The aim is to find the biaxial strain in the (001) plane at which ZnBeTe2 (P-4m2) reaches a strain normal to the plane of -1.665 %, to within 0.200 %. We use PET-OMat-S+D3(BJ) calculations, run in UPET. The settings we can compute are limited to -1.5, -0.75, +0.75 and +1.5 %.

We start at -1.5 %, which gives 1.474 %. So far the result is too high. We know that a crystal that is stretched in a plane usually gets thinner across it, and that points the search toward -0.75 %. The run with -0.75 % gave 0.739 %. Drawing a straight line through the last two results puts the target at about +1.70 %. We run at +1.5 %, the closest setting available, and get -1.577 %. That is inside the tolerance for a target of -1.665 %, so we stop after three runs.